At which biaxial strain in the (001) plane does the mean nearest-neighbour distance of CdSb (Pbca) reach 2.804 Å, within 0.001 Å? We answer this with calculations using MACE-MPA-0+D3(BJ) in MACE. Runs can be done at -1.5, -0.75, 0, +0.75 and +1.5 %, and at no other setting.

At +1.5 %, the first run gives 2.818 Å. The next run uses +0.75 % and gives 2.811 Å. This choice follows from two facts: the value so far is too high, and stretching a crystal usually moves its atoms apart. A linear estimate from the last two runs puts the target near 0.00 %. We use the closest available setting, 0 %. It gives 2.804 Å. This lies within the tolerance around the target, and the search is complete after three runs.